## Finding a target maximum zone-centre phonon frequency without LO shift within crystals that contain indium

We search 11 crystals that contain indium for one with a maximum zone-centre phonon frequency without LO shift of 141 cm⁻¹ to within 20 cm⁻¹. Candidates are calculated one after another using SevenNet-0+D3(BJ) in SevenNet.

The volume per atom of each candidate is known from earlier calculations and is listed in the following table.

```
candidate	structure	volume per atom (Å³)
InSb3Te4Se2	R3m	29.228
InTe	P-6m2	35.368
MgAlInO4	Imma	11.304
Ga3InSe4	P3m1	25.970
Ga3InS4	P3m1	22.631
Ga3InSe4	Cm	26.032
BaInAs	P3m1	31.925
Y2GaInO6	P-6m2	13.516
ScAlInN3	P3m1	10.778
InSb3Te5Se	Pm	30.214
Ga3InTe4	P3m1	31.191
```

In crystals that contain indium, as earlier results show, those with a larger volume per atom mostly have a lower maximum zone-centre phonon frequency without LO shift. The search is directed accordingly.

For Ga3InSe4 (P3m1), the first candidate, the maximum zone-centre phonon frequency without LO shift comes out as 275 cm⁻¹. Because this is too high, the search moves to BaInAs, a crystal with a larger volume per atom of 31.925 Å³. Its result is 133 cm⁻¹. This crystal is therefore the one that was sought, and the search ends after two runs.